## HgMo4Pb (C2/m): mean nearest-neighbour distance against pressure

Which pressure brings the mean nearest-neighbour distance of HgMo4Pb (C2/m) to 2.7144 Å? We accept results within 0.0020 Å. Each run is done with SIESTA 5.4.2 at the vdW-DF-C09 level. Runs are only possible at 0, 3, 6 and 12 GPa.

At 0 GPa, the first calculation gives 2.7333 Å.

The search stands at a value that is too high. It is known that pressure usually brings the atoms closer together. Following that, the next setting is 3 GPa. It gives 2.7232 Å.

A linear estimate from the last two points puts the target near 5.6 GPa. We run 6 GPa, the closest setting. It gives 2.7138 Å.

This matches 2.7144 Å within the tolerance. No further runs are needed.